### Finding the share of Y replaced by Al at which Y3InN4 (Pmmm) reaches a chosen lattice parameter a

Using UPET and PET-OMAD-S, we look for the share of Y replaced by Al at which the calculated lattice parameter a of Y3InN4 (Pmmm) equals 3.405 Å, allowing a deviation of 0.020 Å. For this task, the runs have been set up at 0, 33.3, 66.7 and 100 % and at no other settings.

At 66.7 %, where we start, the calculation gives 3.174 Å. The result falls short of the target. To find out which way to move, we need a second run, at 0 %, and this one gives 3.410 Å. This meets the target of 3.405 Å within the tolerance, and the search is complete.